Calculations with r2SCAN+D3(BJ), performed in the unnamed plane-wave code, are used to determine the strain along [11-20] under uniaxial stress at which the mean nearest-neighbour distance of WS2 (P6_3/mmc) equals 2.397 Å to within 0.001 Å. Calculations are available only at the following settings: -2.25, -1.5, -0.75 and 0 %.

The search begins at −0.75 %, where the result is 2.400 Å.

The result up to this point is too high. Given that stretching a crystal usually moves its atoms apart, the setting −2.25 % is examined next. It gives 2.392 Å.

Drawing a straight line through the two most recent points, one expects the target at roughly −1.31 %. The run at −1.5 %, the nearest available setting, gives 2.396 Å.

With this result inside the tolerance, the search is complete after three runs.